Among 15 crystals that contain aluminium, one is sought whose effective electron mass equals 0.80 mₑ, to within 0.03 mₑ. Candidates are calculated one after another with LDA, using VASP. Structural relaxation preceded these calculations and was performed with PBEsol.

For each candidate the minimum direct gap is known from prior calculations, as set out below.

```json
[
  {"candidate": "Y3AlO6", "structure": "R3", "minimum direct gap (eV)": 4.608},
  {"candidate": "AlGa3O6", "structure": "R3", "minimum direct gap (eV)": 3.537},
  {"candidate": "AlGa2InO6", "structure": "R3", "minimum direct gap (eV)": 2.804},
  {"candidate": "AlGaIn2O6", "structure": "R3", "minimum direct gap (eV)": 2.303},
  {"candidate": "ScAlCu2O4", "structure": "C2/m", "minimum direct gap (eV)": 2.108},
  {"candidate": "InAlSb2", "structure": "P3m1", "minimum direct gap (eV)": 0.321},
  {"candidate": "VAlC2", "structure": "R3m", "minimum direct gap (eV)": 1.429},
  {"candidate": "YAl2Cu3O6", "structure": "C2/m", "minimum direct gap (eV)": 2.087},
  {"candidate": "AlGa4InP6", "structure": "R3", "minimum direct gap (eV)": 1.160},
  {"candidate": "Al2AsP", "structure": "R3m", "minimum direct gap (eV)": 2.110},
  {"candidate": "AlGa2In2P5", "structure": "Imm2", "minimum direct gap (eV)": 1.136},
  {"candidate": "ScAlO3", "structure": "Cm", "minimum direct gap (eV)": 4.189},
  {"candidate": "CaZrAl2O6", "structure": "R32", "minimum direct gap (eV)": 3.723},
  {"candidate": "AlInO3", "structure": "Cm", "minimum direct gap (eV)": 2.154},
  {"candidate": "Al5BP6", "structure": "Cm", "minimum direct gap (eV)": 1.399}
]
```

The choice of candidates rests on earlier findings for crystals that contain aluminium, according to which their minimum direct gaps and effective electron masses mostly increase together.

1. The search begins with VAlC2, for which the calculation gives 0.67 mₑ.
2. Because this value is below the target, the next calculation concerns YAl2Cu3O6, whose minimum direct gap is larger, at 2.087 eV. It returns 0.66 mₑ.
3. The calculation for YAl2Cu3O6 departs from the target rather than approaching it. This indicates that other factors besides the minimum direct gap play a part. The search goes on. Since the value falls short of the target, the search turns to a crystal with a larger minimum direct gap, namely AlGaIn2O6 (2.303 eV). The result is 0.23 mₑ.
4. For AlGaIn2O6, the result moved away from the target in spite of the rule of thumb. Evidently the minimum direct gap is not all that matters, and further candidates are considered. Since the value falls short of the target, the search turns to a crystal with a larger minimum direct gap, namely ScAlO3 (4.189 eV). The result is 0.78 mₑ.

With this value the search is complete, as this crystal meets the requirement.